Using PET-OMAD-S in UPET 0.3.1, we search for the biaxial strain in the (0001) plane that gives ZrHfTiN3 (P-6m2) a volume per atom of 10.813 Å³, within a tolerance of 0.020 Å³. Calculations can be done at -1, -0.5, 0, +0.5 and +1 % and at no other settings.

At +1 %, the first result is 10.976 Å³.
So far the result is too high. We know that stretching a crystal usually gives it more volume. That points us to 0 %, and this run gives 10.810 Å³.
This lands close enough to 10.813 Å³, and we stop.
For exactly 10.813 Å³, interpolation between the runs gives about +0.018 %.